**Progress on matching a set elastic constant C33 among crystals of space group I4mm**

The question for this part of the work was which of 12 crystals of space group I4mm reaches an elastic constant C33 of 130.32 GPa, within 10.00 GPa. We answered it with PET-MAD-S 1.6 calculations in UPET, one candidate after another. For each of the candidates, the formation energy is available from previous calculations, as shown below.

| candidate | formation energy (eV/atom) |
|---|---|
| LaScInN3 | -1.13 |
| LaAl3Pt | -0.94 |
| W2MoSi5Ge | -0.29 |
| Ti2VC2N | -1.21 |
| Hf2TiC2N | -1.41 |
| ScIrSi3 | -0.66 |
| YScInN3 | -1.35 |
| Ti3W2MoSi3 | -0.23 |
| SrAgSi3 | -0.18 |
| ZrHf2C2N | -1.43 |
| TiW2Si5Ge | -0.29 |
| AlGaInN3 | -0.42 |

Within crystals of space group I4mm, earlier results show the formation energy and the elastic constant C33 moving in opposite directions for the most part, with a higher formation energy mostly meaning a lower elastic constant C33, and this informed the order of the search.

Our starting point was ScIrSi3, for which the calculation gave 268.96 GPa. The result was too high. We therefore chose a candidate with a higher formation energy, SrAgSi3 with -0.18 eV/atom, and obtained 123.28 GPa. That matches the target of 130.32 GPa, and the search was complete.